## The share of Se replaced by Te needed for a given band gap of GeSnSe2 (single layer)

Calculations with PBE in GPAW with local orbitals are used to find at which share of Se replaced by Te the band gap of GeSnSe2 (single layer) equals 0.968 eV, within 0.002 eV. Calculations are available only at 0, 25, 50, 75 and 100 %.

The search begins at 100 %, which gives 0.901 eV. The search began at the end of the range of settings, where the result came out too low. This leaves settings on one side only. With 75 % the calculation gives 0.905 eV. Going further in the same direction, the next run is at 50 %, which gives 0.962 eV. The last step went the right way but not far enough, so the next run is at 0 %, further on. It gives 1.089 eV. Since the target falls between the values at 0 % and 50 %, a run is made at 25 %, which lies in between. It gives 0.968 eV. Since the value is now within the tolerance, no further runs are needed. The search took five runs in all.